The target is a lattice parameter b of 8.5118 Å for Pd2GeBi (Cm), within 0.0090 Å. We calculate with PBE in VASP 6.6.1 to locate the pressure that gives it. Runs are available at 0, 2.5, 5 and 7.5 GPa and at no other setting.

A first calculation at 7.5 GPa gives 8.3407 Å. The value so far is too low. Since pressure usually shortens the lattice parameters, the search moves to 2.5 GPa, which gives 8.4430 Å. The linear estimate from the last two runs points to about -0.9 GPa, so we run at 0 GPa, the closest available setting. It yields 8.5174 Å. With this the search reaches 8.5118 Å within the tolerance and stops.